The task is to find the pressure at which NbWMo (P3m1) has a lattice parameter a of 4.5212 Å. A deviation of 0.0020 Å is allowed. Each run is a calculation with PET-OMat-S, done in UPET 0.3.1. The runs can be done at 0, 2, 4 and 6 GPa. No other settings are possible.

Start with 0 GPa. The calculation returns 4.5450 Å.

The value so far is too high. We know that pressure usually shortens the lattice parameters. So the next setting is 2 GPa, on the side this points to. It gives 4.5330 Å.

Draw a straight line through the last two results. It meets the target near 4.0 GPa. We run at 4 GPa, the closest setting. The result is 4.5210 Å.

That is within the tolerance, and no further run is needed.

The table below lists all runs described above, in the order in which they were made.

| pressure (GPa) | a (Å) |
|---|---|
| 0 | 4.5450 |
| 2 | 4.5330 |
| 4 | 4.5210 |